## Candidates for a given band gap from crystals of space group Cmmm

Among 9 crystals of space group Cmmm, which one has a band gap of 1.067 eV? The tolerance is 0.100 eV. Candidates are calculated one after another with PBEsol in Quantum ESPRESSO 7.5. The formation energy of each candidate is known from earlier calculations. The values are listed below.

```
candidate,formation energy (eV/atom)
K3TaSb2O9,-1.9661
YZr2InN4,-1.3173
HfTiGe2,-0.5314
Mg5ZnS6,-1.3348
Li2MnF6,-2.5903
AgPt3,-0.0079
Na6ICl5,-1.7425
HfTiO4,-3.3397
KAl2TlCl8,-1.4837
```

Within crystals of space group Cmmm, the formation energies and band gaps from earlier results mostly move in opposite directions. A higher formation energy thus points to a smaller band gap. This guides which candidate is tried next. The search begins with HfTiO4, which gives a band gap of 2.154 eV. The result exceeds the target. So we choose Li2MnF6, whose formation energy is higher at -2.5903 eV/atom. Its result is 1.045 eV. The tolerance is met by this crystal. The search took two runs in total.